This search aimed to find the share of Ga replaced by Gd that brings the density of Ga2O3 (C2/m) to 7.81 g/cm³, within 0.30 g/cm³. All runs used PBEsol in VASP. Only the settings 0, 25, 50 and 100 % were available for the runs.

A first run was made at 25 % and gave 6.14 g/cm³. The value fell short of the target. To find the direction, we added a run at 50 % and obtained 7.22 g/cm³. This moved toward the target without reaching it, so we continued to 100 %. The result was 8.68 g/cm³. No setting met the target. 50 % and 100 % are neighbours among the available settings and their results bracket 7.81 g/cm³, but neither was within the tolerance. The closest was 50 %, with 7.22 g/cm³. A straight line between the two results reaches the target at about 70 %.